Identifying one of the crystals of space group P3m1 with a specified elastic constant C44

Target for this search: an elastic constant C44 of 46.70 GPa, within 2.00 GPa, among 11 crystals of space group P3m1. The candidates are calculated one by one with SevenNet-l3i5 in SevenNet 0.13.0.

Earlier calculations provide the volume per atom for every candidate, as given in the following table.

| candidate | volume per atom (Å³) |
|---|---|
| LuScAl2O6 | 11.9 |
| TiNbAl2Co8 | 12.1 |
| Al3CoCu | 14.2 |
| Cd2HgSeS2 | 27.7 |
| AlInAsP | 25.1 |
| GeSnPbC | 22.8 |
| ZnHgTeSe | 30.1 |
| Zn6TeS5 | 21.7 |
| TiTa2Nb5C4 | 14.1 |
| Hf3Ti3Si2C4 | 13.4 |
| NaAlS2 | 24.2 |

The choice is guided by a trend seen in earlier results for crystals of space group P3m1: where the volume per atom is larger, the elastic constant C44 is mostly lower.

For ZnHgTeSe, the first candidate, the calculation gave 12.25 GPa. Too low. Following the rule of thumb, GeSnPbC was chosen next for its smaller volume per atom of 22.8 Å³, and it gave 6.93 GPa. The rule of thumb did not hold for GeSnPbC, whose result lies further from the target. The volume per atom alone is not decisive, so the search proceeds. As the value is too low, the search moved to a smaller volume per atom, choosing Al3CoCu (14.2 Å³). The calculation gave 47.10 GPa. The result matches the target of 46.70 GPa, so this is the crystal that was looked for. The search took three runs.